Among 13 crystals of the Cu3Au type, I looked for one with a Young's modulus of 124 GPa, give or take 6 GPa. Each candidate was calculated separately with MACE-MPA-0 in MACE 0.3.16. From earlier calculations we already know the volume per atom of every candidate:

| candidate | volume per atom (Å³) |
|---|---|
| Ni3Ge | 11.44 |
| Ni3Sn | 12.89 |
| CuPt3 | 14.70 |
| PdPt3 | 15.54 |
| LuTl3 | 26.42 |
| YIn3 | 25.13 |
| Ni3Si | 10.77 |
| Pd3Ir | 14.95 |
| LuAl3 | 18.47 |
| La3Al | 30.91 |
| AgPt3 | 15.89 |
| AlCo3 | 11.34 |
| LiPt3 | 14.39 |

For crystals of the Cu3Au type, earlier results suggest that those with a larger volume per atom mostly have a lower Young's modulus. That helps narrow down which candidate to try.

The first calculation is for Ni3Ge. It gives 219 GPa. Too high. Moving to a larger volume per atom, the next candidate is LuAl3 (18.47 Å³), which gives 147 GPa. Since the result is above the target, I picked a crystal with a larger volume per atom, LuTl3 with 26.42 Å³, and got 45 GPa. That's too low, so next is a crystal with a smaller volume per atom: YIn3, at 25.13 Å³. It gives 80 GPa. After four runs, I have to report that the search came up empty. The results and the search rule both point to a volume per atom somewhere between 18.47 Å³ and 25.13 Å³, and there's no untried candidate in that interval. LuAl3's value of 147 GPa was the nearest we got.